To find which of 12 crystals of three elements has a Drude plasma energy of 2.705 eV within 0.200 eV, I calculated the candidates one by one with LDA in SIESTA. I took the geometries from a prior relaxation with PBEsol.

For reference, the candidates and their Fermi velocity, known from earlier calculations, are:

| candidate | mean Fermi velocity (×10⁵ m/s) |
|---|---|
| TaSiC2 (R-3m) | 6.658 |
| TaSiC2 (P-4m2) | 4.131 |
| NbMoN2 (Pmm2) | 4.644 |
| Li2MgPb (Heusler) | 8.788 |
| HfWC (P3m1) | 2.248 |
| Li2MgTl (Heusler) | 10.225 |
| TiWN (P3m1) | 5.465 |
| NbWMo2 (Cmmm) | 7.268 |
| HfWSi (P3m1) | 3.635 |
| WSiC2 (R3m) | 3.469 |
| NbSiC2 (R3m) | 3.456 |
| TiWC (P3m1) | 2.202 |

To choose among the candidates, I relied on earlier results for crystals of three elements: in these, the Drude plasma energy is mostly higher where the Fermi velocity is higher. The Drude plasma energy of TaSiC2 (R-3m), the first candidate, is 5.806 eV. Since the result exceeds the target, the next candidate has a lower Fermi velocity. I took HfWC (2.248 ×10⁵ m/s) and obtained 1.602 eV. The last two results, joined by a straight line, point to a Fermi velocity of about 3.405 ×10⁵ m/s. Among those left, NbSiC2 is closest, at 3.456 ×10⁵ m/s. It yields 3.858 eV. I stopped the search at this point. The results and the search rule put the wanted Fermi velocity between 2.248 ×10⁵ m/s and 3.456 ×10⁵ m/s, but no untried candidate lies in this interval. Of the crystals I computed, HfWC came closest, at 1.602 eV.